# The formation energy of crystals that contain aluminium and the search for a wanted value

This section searches 13 crystals that contain aluminium for one with a formation energy of -2.021 eV/atom, to within 0.090 eV/atom. Candidates are calculated one at a time with PBE in VASP. Earlier calculations give the mean nearest-neighbour distance for each candidate, as shown in the following table.

| candidate | structure | mean nearest-neighbour distance (Å) |
|---|---|---|
| AlNi6Bi | Pmm2 | 2.529 |
| AlCuIr | half-Heusler | 2.468 |
| Al4AsP3 | P-4m2 | 2.400 |
| Al5As4P | R3m | 2.450 |
| YSc3Al2N6 | Pm | 2.043 |
| Al5GaIn2O12 | P1 | 1.836 |
| AlIn3BiP3 | Amm2 | 2.642 |
| Ti3AlN4 | C2/m | 2.064 |
| AlInO3 | Cm | 1.917 |
| GaAlSb2 | C2/m | 2.861 |
| Sc3AlSi | Pm-3m | 2.693 |
| ScAl3N4 | Pm-3m | 2.109 |
| Ti2Al2RhRu3 | P4/mmm | 2.600 |

Earlier results for crystals that contain aluminium indicate that a larger mean nearest-neighbour distance mostly goes together with a higher formation energy. The choice of candidates was based on this. For Ti2Al2RhRu3, the first candidate, the formation energy is -0.775 eV/atom. The value exceeds the target, and the search therefore moves to a smaller mean nearest-neighbour distance. For ScAl3N4, with a mean nearest-neighbour distance of 2.109 Å, the result is -1.242 eV/atom. Since the result lies above the target, the next candidate should have a smaller mean nearest-neighbour distance. This is Al5GaIn2O12, with 1.836 Å, and its calculation gives -2.458 eV/atom. A straight line through the last two results puts the target at a mean nearest-neighbour distance of about 1.934 Å. Of the remaining candidates, AlInO3 comes nearest, with 1.917 Å, and it gives -2.157 eV/atom. A linear estimate from the two most recent results places the target near a mean nearest-neighbour distance of 1.954 Å. Among the crystals left, YSc3Al2N6, with 2.043 Å, is closest and yields -1.492 eV/atom. Within the five runs that were made, no crystal reached the target. The remaining window for the mean nearest-neighbour distance, bounded by 1.917 Å below and 2.043 Å above, follows from the results and from the rule that directed the search, and none of the untried candidates lies inside it. The nearest value obtained was that of AlInO3, -2.157 eV/atom.